To find the biaxial strain in the (0001) plane at which Ta4AlC3 (P6_3/mmc) attains a density of 12.526 g/cm³, within 0.020 g/cm³, we performed a series of CHGNet 0.3.0 calculations with the chgnet package. Since runs are possible only at -2.4, -1.2, 0, +1.2 and +2.4 %, the answer is restricted to these values.

An initial calculation at 0 % yields 12.712 g/cm³. It is known that stretching a crystal usually lowers its density. As the current result was too high, this pointed to +2.4 % as the next setting, and the run there gave 12.523 g/cm³. This is close enough to the target of 12.526 g/cm³ to fall within the tolerance, which ended the search.